### Searching crystals that contain tungsten for a given density

The question addressed here is which of 11 crystals that contain tungsten reaches a density of 19.49 g/cm³, allowing a deviation of 0.30 g/cm³. Candidates were calculated singly with PBEsol in VASP 6.6.1. Each candidate is listed below together with its known mean atomic mass.

\begin{tabular}{lr}
\hline
candidate & mean atomic mass (u) \\
\hline
TiNb2Co8W (P3m1) & 74 \\
NbW3 (P4/mmm) & 161 \\
NiPtW2 (Pmmm) & 155 \\
WSiGe2O8 (C2) & 40 \\
W2Si3Ge (Aem2) & 87 \\
CuW2 (fluorite) & 144 \\
TaW2 (CdI2 type) & 183 \\
Ru3W (P6\_3/mmc) & 122 \\
ReW3 (P4\_2/mmc) & 184 \\
VW4C5 (P-6m2) & 85 \\
Zr2VW3Si3 (Amm2) & 97 \\
\hline
\end{tabular}

In earlier results for crystals that contain tungsten, crystals with a higher mean atomic mass have mostly shown a higher density. This observation is used to choose among the candidates.

For Ru3W, the first candidate, the calculated density is 14.56 g/cm³.

The value lies below the target. TaW2, whose mean atomic mass is higher at 183 u, is therefore calculated next and gives 18.71 g/cm³.

As the result falls short of the target, the search moves to a higher mean atomic mass. The next candidate, ReW3 (184 u), yields 19.58 g/cm³.

The search ends with ReW3, whose value of 19.58 g/cm³ meets the target. In total, three runs were needed.